We seek, among 10 crystals of space group P-3m1, a crystal whose shear modulus equals 53.3 GPa to within 1.0 GPa. Each candidate is computed in turn with PET-OMat-S+D3(BJ) in UPET.

As a starting point, the table below gives the mean nearest-neighbour distance of each candidate from earlier calculations.

| candidate | mean nearest-neighbour distance (Å) |
|---|---|
| Y2O3 | 2.2673 |
| Lu2O3 | 2.2031 |
| Hf2CN4 | 1.7156 |
| ZrHf3Se8 | 2.6700 |
| Bi3Te2S | 2.9850 |
| GaInSe2 | 2.5769 |
| MoSeS | 2.4420 |
| ZrSeS | 2.6224 |
| Sb2S3 | 2.7031 |
| Bi3Te2Se | 3.0307 |

For crystals of space group P-3m1, earlier results show that a larger mean nearest-neighbour distance mostly goes with a lower shear modulus. This trend guides the choice of the next candidate.

The first candidate, Y2O3, gives a shear modulus of 47.4 GPa.

Next is Lu2O3, whose mean nearest-neighbour distance of 2.2031 Å is smaller. Its result is 53.5 GPa.

This identifies the crystal sought, which concludes the search.